# Searching crystals of space group R3 for a given elastic constant C11

The question was which of 9 crystals of space group R3 has an elastic constant C11 of 343 GPa, within 7 GPa. I calculated the elastic constant C11 one candidate at a time with r2SCAN in the unnamed code. Earlier calculations already give the volume per atom of every candidate, listed below.

```json
[
  {"candidate": "Lu2MgHfO6", "volume per atom (Å³)": 12.415},
  {"candidate": "LuSc2AlO6", "volume per atom (Å³)": 11.284},
  {"candidate": "La4Y2O9", "volume per atom (Å³)": 15.486},
  {"candidate": "Al3BiO6", "volume per atom (Å³)": 9.984},
  {"candidate": "MgZnSn2O6", "volume per atom (Å³)": 11.346},
  {"candidate": "LaSc2AlO6", "volume per atom (Å³)": 11.986},
  {"candidate": "LiTaNbAgO6", "volume per atom (Å³)": 11.624},
  {"candidate": "MgZnSi2O6", "volume per atom (Å³)": 8.866},
  {"candidate": "MgZnGe2O6", "volume per atom (Å³)": 9.784}
]
```

To choose, I relied on what earlier results show for crystals of space group R3: where the volume per atom is larger, the elastic constant C11 is mostly lower. The first candidate was MgZnSn2O6, and its elastic constant C11 came out as 309 GPa. Too low, so I picked Al3BiO6, whose volume per atom of 9.984 Å³ is smaller. Its result was 378 GPa. A linear estimate from the last two results gives a volume per atom of about 10.675 Å³. The nearest candidate still left was LuSc2AlO6 (11.284 Å³), which gave 343 GPa. That matches the target of 343 GPa, so the search among the crystals ended here after three runs.